This section locates, by r2SCAN calculations in the unnamed code, the share of Te replaced by Se for which the lattice parameter c of ZrTe (NiAs type) equals 7.6951 Å within 0.0200 Å. Calculations are available only at 0, 33.3, 50, 83.3 and 100 %.

We begin at 83.3 %, which gives 7.5063 Å.
A single run leaves the direction open, and the value is below the target. We therefore calculate at 100 % as well and obtain 7.4329 Å.
A straight line through the two most recent points meets the target near 40 %. The run at 33.3 %, the nearest possible setting, yields 7.6961 Å.
This result lies within the tolerance, which ends the search after three runs.